Looking among crystals that contain nitrogen for a given band gap

The question is which of 9 crystals that contain nitrogen has a band gap of 2.6 eV, within 0.1 eV. We calculate the band gap one candidate at a time, with TASK in GPAW. Before these calculations, the structures had been relaxed with a different method, r2SCAN. Each candidate's mean atomic mass is known in advance. Here they are.

| candidate | mean atomic mass (u) |
|---|---|
| Al4GaP4N (Imm2) | 32 |
| AgCNO (R3m) | 37 |
| SrHfN2 (R-3m) | 74 |
| MoN2 (P-6m2) | 41 |
| Sr2ZnN2 (I4/mmm) | 54 |
| YGaN2 (C2/m) | 47 |
| In2BN3 (P6_3mc) | 47 |
| MgGeN2 (R-3m) | 31 |
| AlGa2N3 (Immm) | 35 |

In earlier results for crystals that contain nitrogen, the mean atomic mass and the band gap mostly move in opposite directions: a higher mean atomic mass tends to come with a smaller band gap. This informs which candidate we take. First we calculate MgGeN2 and obtain 3.9 eV. Since the value is too high, we pick a candidate with a higher mean atomic mass. That is YGaN2, at 47 u, which yields 2.6 eV. So this is the crystal in question, and no further candidates need to be checked.